At which strain along [001] under uniaxial stress does the uniaxial stress of Cs2SnI6 (Fm-3m) come to 0.14 GPa, within 0.02 GPa? The following runs with r2SCAN in VASP settle this. The workflow can run calculations only at -2, -1, +1 and +2 %.

At +2 %, the first calculation gives 0.20 GPa. The current value is too high. Since more stretching needs more tensile stress, the next setting has to lie on the side that corrects this, which is -1 %. It gives -0.09 GPa. A linear estimate based on the last two runs points to about +1.4 %. At +1 %, the closest setting available, we obtain 0.10 GPa. The target of 0.14 GPa lies between the results for +1 % and +2 %, which are neighbouring settings, but neither result is within the tolerance. The closer of the two is +1 %, with 0.10 GPa. A straight line between the two results reaches the target at about +1.4 %.